Task: find which of 10 crystals of three elements has a minimum direct gap of 6.02 eV, within 0.20 eV. Minimum direct gap calculated one candidate at a time with PBE+D3(BJ) in GPAW. Geometry from a prior relaxation with PBE. Known mean atomic mass for all candidates:

| candidate | structure | mean atomic mass (u) |
|---|---|---|
| Mg2PBr | R3m | 39.9 |
| K2SnCl6 | Fm-3m | 45.5 |
| Ga3InO6 | Cm | 42.0 |
| BAsO4 | I-4 | 25.0 |
| ZnSnO3 | R-3 | 46.4 |
| ZnSiN2 | R3m | 30.4 |
| Si2CO6 | C222 | 18.2 |
| Al2B3As5 | C2 | 46.1 |
| Cd2TeSe | R3m | 107.8 |
| BiSbTe3 | Cc | 142.7 |

The choice of candidates relies on earlier results for crystals of three elements, in which a higher mean atomic mass has mostly come with a smaller minimum direct gap.

First candidate: K2SnCl6. Minimum direct gap: 2.45 eV. This is too low, so the next candidate has a lower mean atomic mass: Si2CO6, with 18.2 u. It gives 6.08 eV. That meets the target of 6.02 eV, so this crystal is the one looked for. Stopped after two runs.